The biaxial strain in the (110) plane at which ScSb (rock salt) has a strain normal to the plane of 0.685 % (tolerance 0.070 %) is determined from a series of MACE-MPA-0 calculations with MACE 0.3.16. Calculations are available only at -1, -0.5, +0.5 and +1 %.

Run 1: +0.5 %, result −0.346 %. The result is too low. The next setting, −1 %, was taken on the side indicated by the fact that a crystal that is stretched in a plane usually gets thinner across it. It gave 0.699 %. The deviation from the target 0.685 % is within the tolerance, so the search stops here.